## Determination of the strain along [0001] under uniaxial stress that yields a prescribed maximum zone-centre phonon frequency without LO shift in NiBi (NiAs type)

A sequence of runs with PBEsol in the unnamed code is carried out to identify the strain along [0001] under uniaxial stress at which the maximum zone-centre phonon frequency without LO shift of NiBi (NiAs type) equals 205 cm⁻¹ within 2 cm⁻¹. The settings considered here are restricted to -2, -1, 0, +1 and +2 %.

Starting at −1 %, the calculation gives 231 cm⁻¹. This value is too high, and a single run does not show in which direction to proceed, so a second run is made at 0 %. It gives 222 cm⁻¹. A straight line through the last two runs reaches the target at about +1.9 %. The nearest available setting, +2 %, gives 205 cm⁻¹. With this value, the target of 205 cm⁻¹ is met within the tolerance, so the search was ended after three runs.